Finding a target mean nearest-neighbour distance for WMoS4 (single layer) by varying the strain along the line at right angles to a shortest lattice vector under uniaxial stress

We want to find the strain along the line at right angles to a shortest lattice vector under uniaxial stress at which WMoS4 (single layer) has a mean nearest-neighbour distance of 2.4274 Å, allowing 0.0006 Å either way. Each run is a calculation with GFN1-xTB in tblite. Runs are available at 0, +1.5, +3 and +4.5 % and at no other settings.

Our starting point is 0 %, which gives 2.4236 Å. The value so far is too low. We know that stretching a crystal usually moves its atoms apart, so the next setting to try is +3 %. It gives 2.4316 Å.

The straight line through our last two points crosses the target near +1.4 %. Running at +1.5 %, the closest setting, gives 2.4278 Å. That result is close enough to 2.4274 Å, and we can stop.